Calculations with LDA (VWN) in FLEUR are performed on one candidate at a time to find which of 9 crystals that contain zirconium has a minimum direct gap of 0.558 eV, within 0.090 eV. The geometries used here had been obtained beforehand by relaxation with LDA.

For all candidates the mean atomic mass is available beforehand, as given below.

```
candidate   structure  mean atomic mass (u)
BaNaZrTaO6      F-43m                    53
BaNaZrNbO6      F-43m                    44
CaZrO3           P3m1                    36
BaZr2PbO6        Amm2                    62
ZrO2         fluorite                    41
BaNaZrBiO6      F-43m                    56
ZrO2         P4_2/nmc                    41
BaSrZr2O6        Amm2                    50
ZrHf2TiS8       P-42m                    63
```

Among crystals that contain zirconium, a higher mean atomic mass has been found in earlier results to go mostly with a smaller minimum direct gap, and the selection was guided accordingly. A value of 2.685 eV is found for the first candidate, BaNaZrTaO6. The result lies above the target. Accordingly, ZrHf2TiS8, whose mean atomic mass of 63 u is higher, is calculated next and gives 0.530 eV. This crystal is therefore the one that was sought, and the search was concluded after two runs.